**A target effective electron mass among crystals of space group P4/mmm**

Which of 13 crystals of space group P4/mmm reaches an effective electron mass of 0.26 mₑ, within 0.02 mₑ? We answer this with PBE in VASP, calculating one candidate at a time. The table below shows the band gap of each candidate, as found in earlier calculations.

```
candidate   band gap (eV)
BaCaZr2O6            3.23
LiZr2BiO6            1.84
CsSnBr2Cl            0.68
Cs4RbBr2F3           4.02
Cs4RbI3Br2           3.54
Ca6BiPCl6            1.70
Rb2SnPbCl6           1.42
La2YAlO6             1.88
LaYAl2O6             3.14
Mg2ScNbO6            0.95
CsYHf2O6             2.92
KYSn2O6              1.19
YHF2                 4.05
```

This trend holds for crystals of space group P4/mmm in earlier results: as the band gap gets larger, the effective electron mass mostly gets larger. It guides which candidate comes next. The first candidate is LaYAl2O6, with an effective electron mass of 0.52 mₑ. To bring the value down, the next candidate is CsYHf2O6, with a smaller band gap of 2.92 eV. It gives 0.52 mₑ. Too high, so we choose LiZr2BiO6, whose band gap is smaller at 1.84 eV. Its result is 0.46 mₑ. That is too high, so the next candidate has a smaller band gap: Rb2SnPbCl6, at 1.42 eV. It gives 0.25 mₑ. That matches the target of 0.26 mₑ within the tolerance, and the search ends after four runs.